The task is to find which of 13 crystals of four elements has a maximum zone-centre phonon frequency without LO shift of 232.58 cm⁻¹, within 20.00 cm⁻¹. The maximum zone-centre phonon frequency without LO shift is calculated with PBE in CP2K, one candidate at a time. The table below lists the volume per atom of each candidate, as known from earlier calculations.

| candidate | structure | volume per atom (Å³) |
|---|---|---|
| CaCu2PbSe4 | P4/mmm | 24.322 |
| TiAlCoAg | P4mm | 14.614 |
| GaInSbN | Pmm2 | 22.027 |
| GaBSbAs | R3m | 20.580 |
| TaNbCN | P4/mmm | 10.914 |
| AlGaCu2O4 | P-3m1 | 10.911 |
| GaIn2Sb2As | P3m1 | 32.400 |
| AlGaCO | R3m | 12.452 |
| LaSc2S4I | P4/mmm | 30.966 |
| YScAlN3 | Imm2 | 11.777 |
| LiYSeO | P3m1 | 19.267 |
| GaInAsN | Pmm2 | 19.656 |
| GaInCu2O4 | P-3m1 | 13.014 |

For crystals of four elements, previous results indicate that the volume per atom and the maximum zone-centre phonon frequency without LO shift tend to move in opposite directions, those with a larger volume per atom mostly having a lower maximum zone-centre phonon frequency without LO shift. We use this to pick candidates.

For GaBSbAs, the first candidate, the calculation gives a maximum zone-centre phonon frequency without LO shift of 689.18 cm⁻¹. Since the value is too high, the next candidate is GaIn2Sb2As, with a larger volume per atom of 32.400 Å³. Its result is 219.91 cm⁻¹. With this, the crystal that matches the target of 232.58 cm⁻¹ has been found.